Calculations with PET-MAD-S 1.6, run in UPET, are made one candidate at a time to find which of 13 crystals that contain palladium reaches a density of 7.991 g/cm³, within 0.300 g/cm³.

Already available for all candidates is the mean atomic mass, shown in the table.

| candidate | structure | mean atomic mass (u) |
|---|---|---|
| InAuPdPt | Pmm2 | 153.3 |
| TiPdGe | P-62m | 75.6 |
| TaNbPd2 | Pccm | 121.7 |
| LiCdPdSn | F-43m | 86.1 |
| Rb2Pd3Te4 | Fddd | 111.2 |
| BaPd2 | cubic Laves | 116.7 |
| MgPdF4 | Cmmm | 34.5 |
| YPd2Si2 | I4/mmm | 71.6 |
| Cu2AuPdSn4 | P2/m | 113.2 |
| Rb4PdPtCl8 | I4/mmm | 66.2 |
| YInPd | half-Heusler | 103.4 |
| Pd2GeBi | Cm | 123.6 |
| PdSnBr6 | R-3 | 88.1 |

Earlier results indicate that, for crystals that contain palladium, the density is mostly higher where the mean atomic mass is higher. The choice of candidates follows this pattern.

The first candidate is InAuPdPt, and its density comes out as 15.054 g/cm³.

To bring the value down, the search moves to a lower mean atomic mass. With 86.1 u, LiCdPdSn is chosen, and it gives 8.176 g/cm³.

This crystal is the one that was looked for, and the search ends here.